Here is the search for a band gap of 1.395 eV, within 0.100 eV, among 10 crystals that contain beryllium. Each candidate was calculated in turn with PBEsol in Elk 10.4.9. Before these calculations, I relaxed the structures with r2SCAN. The mean atomic mass was already known for every candidate, as listed below.

```
candidate           mean atomic mass (u)
BaBe2Sb2 (I4/mmm)                  79.77
BaBe2P2 (I4/mmm)                   43.46
ZnBeTeSe (Pmm2)                    70.24
BeS (zinc blende)                  20.54
NaBeAs (P6_3/mmc)                  35.64
BePd (CsCl type)                   57.72
BeSe (zinc blende)                 43.99
NaBeP (P6_3/mmc)                   20.99
BeCdHgSe3 (P3m1)                   93.15
ZnBeHgS3 (P3m1)                    61.86
```

Earlier results for crystals that contain beryllium show that those with a higher mean atomic mass mostly have a smaller band gap, so I used that to guide the choice.

BePd came first and gave 0.000 eV. Since the result was too low, I moved to a crystal with a lower mean atomic mass, NaBeP (20.99 u), and got 1.365 eV. That matches the target of 1.395 eV, so the search among the crystals ended here after two runs.